Calculations with PBE, run in VASP, are used to locate the strain along [110] under uniaxial stress at which the mean nearest-neighbour distance of Ti3AlB (Pm-3m) comes to 2.2890 Å, with a tolerance of 0.0020 Å. Calculations are available at -3.6, -2.4, -1.2 and 0 % and at no other settings.

Starting at 0 % gives a value of 2.3115 Å. With the current result too high, the next step follows from the fact that stretching a crystal usually moves its atoms apart. That step is -1.2 %, and its value is 2.2998 Å.

The linear estimate from the last two runs is about -2.3 %, and the nearest available setting, -2.4 %, yields 2.2883 Å. The target of 2.2890 Å is thereby met within the tolerance, after three runs in all.